Calculations with PBE in Quantum ESPRESSO were run to find the biaxial strain in the (001) plane that brings the volume per atom of Al2CuRh (P4mm) to 13.84 Å³, within 0.03 Å³. At present, runs can be set up at -2, -1, 0, +1 and +2 % only.

With the first setting, -2 %, the value is 13.70 Å³. Because stretching a crystal usually gives it more volume, a value that is too low calls for a move toward 0 %. The run there gives 14.02 Å³. A straight line through the last two runs reaches the target at about -1.1 %. The nearest available setting is -1 %, which gives 13.85 Å³. This lies within the tolerance, and the search ends here.